Calculations with r2SCAN in VASP 6.6.1 are used to find at which biaxial strain in the (0001) plane the mean nearest-neighbour distance of MgGeN2 (R3m) equals 1.868 Å, within 0.001 Å. Calculations are available only at -1.6, -0.8, 0, +0.8 and +1.6 %.

Starting at 0 %, the result is 1.874 Å. So far the value is too high. It is known that stretching a crystal usually moves its atoms apart, and this points to −1.6 % as the next setting. The calculation there gives 1.861 Å. On a straight line through the last two runs, the target falls at roughly −0.74 %. The next run is therefore at −0.8 %, which gives 1.868 Å. Since the value is now within the tolerance, no further runs are needed. The search took three runs in all.